At what pressure is the lattice parameter c of Sb (R-3m) 10.95 Å, to within 0.01 Å? We find out with PBEsol calculations in GPAW. Runs are possible only at 0, 0.5, 1 and 2 GPa.

At 0 GPa, the first result is 11.02 Å. With the value too high, the search turns to 1 GPa, because pressure usually shortens the lattice parameters. The run gives 10.88 Å. A straight line through the last two runs reaches the target near 0.50 GPa. The nearest available setting is 0.5 GPa, which gives 10.94 Å. With this result inside the tolerance, the search ends. It takes three runs in all.

In order of execution, the runs are as follows.

| pressure (GPa) | c (Å) |
|---|---|
| 0 | 11.02 |
| 1 | 10.88 |
| 0.5 | 10.94 |